# Finding the biaxial strain in the (100) plane at which Al8NiCuMo2 (P4/mmm) reaches a target density

We now ask at which biaxial strain in the (100) plane the density of Al8NiCuMo2 (P4/mmm) reaches 4.427 g/cm³, to within 0.008 g/cm³, and we answer this with calculations using PBEsol in VASP 6.6.1. We should keep in mind that runs are possible only at -3.6, -2.4, -1.2 and 0 %.

The first run, at -1.2 %, gives 4.327 g/cm³.

We know that stretching a crystal usually lowers its density. With the current value too low, this points us toward -3.6 %, and the run there gives 4.425 g/cm³.

Since this is within the tolerance of the target, the search ends at this point.